We search 14 films that contain gallium for one with an ionisation energy of 5.477 eV, within 0.080 eV. Each candidate is calculated in turn with PW91 in SIESTA 5.4.2. Structure relaxation had been done separately, with PBE. From earlier calculations, the candidates have the following band gaps.

| candidate | crystal structure | film | band gap (eV) |
|---|---|---|---|
| Al3GaInAs5(11-20) | R3m | 4.1 Å | 1.905 |
| Sc3Al2GaN6(11-20) | – | 9 Å, Ga at the surface | 0.973 |
| Al5Ga5In5Sb6As9(010) | – | 10 Å, Sb at the surface | 0.350 |
| GaInN2(11-20) | R3m | 10.2 Å | 0.672 |
| Ga2InN3(100) | Cmc2_1 | 15.0 Å | 1.124 |
| Li3Al2GaO6(10-10) | P31m | 9.3 Å | 1.963 |
| GaTlTeSe(100) | P4/mbm | 12.7 Å | 0.685 |
| GaP(110) | – | 12 Å, P at the surface | 1.204 |
| AlGaInAs3(010) | – | 10 Å, As at the surface | 0.875 |
| AlGaAsN(11-20) | P3m1 | 7.2 Å | 0.543 |
| Sc2GaN3(10-10) | P-3m1 | 8.2 Å | 0.781 |
| Al3Ga2Sb3As2(010) | Cm | 6.4 Å | 0.234 |
| GaSb(110) | zinc blende | 17.6 Å | 0.421 |
| Ga3AsP2(110) | – | 12 Å, As at the surface | 1.122 |

Earlier work on films that contain gallium shows that their ionisation energies mostly grow with their band gaps, so the band gap of a candidate is a fair guide to its ionisation energy.

The first candidate is Sc3Al2GaN6(11-20), and its ionisation energy comes out as 3.750 eV. Since the value is too low, we move to Li3Al2GaO6(10-10), which has a larger band gap (1.963 eV). The result is 5.944 eV. From the last two results, a linear estimate suggests a band gap of about 1.752 eV. We take Al3GaInAs5(11-20), the nearest remaining crystal at 1.905 eV, and get 5.411 eV. So this is the crystal that matches the target of 5.477 eV, and the search ends.